### Finding the biaxial strain in the (010) plane that gives La2TiO5 (Pnma) a chosen band gap

This section finds the biaxial strain in the (010) plane at which La2TiO5 (Pnma) has a band gap of 3.347 eV, within 0.006 eV. The runs use PBEsol in VASP 6.6.1. Values can be obtained at -2, -1, 0, +1 and +2 %, but not in between.

The search starts at -1 %. This gives 3.429 eV. The value is too high. The direction is not yet known. A second run at +1 % gives 3.367 eV. A straight line through the last two points crosses the target at about +1.6 %. The run at +2 %, the nearest setting, gives 3.343 eV. This is within the tolerance. The search ends here.